The target here is a lattice parameter c of 5.896 Å for NiPtSiGe (Pm), accepted within 0.009 Å. Runs at different values of the pressure are calculated with optB88-vdW in VASP until one meets it. Calculations are possible at 0, 5, 10 and 15 GPa. Settings in between these values are not covered.

At 15 GPa, the first calculation gives 5.841 Å.

So far the value is too low. It is known that pressure usually shortens the lattice parameters, and this points to 5 GPa as the next setting. The run there returns 5.958 Å.

A linear estimate from the last two results places the target near 10.3 GPa. The next run is therefore at 10 GPa, the closest setting available, and it gives 5.896 Å.

This result is within the tolerance, so the search ends here.

The runs discussed so far appear below, listed in the order in which they were made.

```
pressure (GPa)  c (Å)
15              5.841
5               5.958
10              5.896
```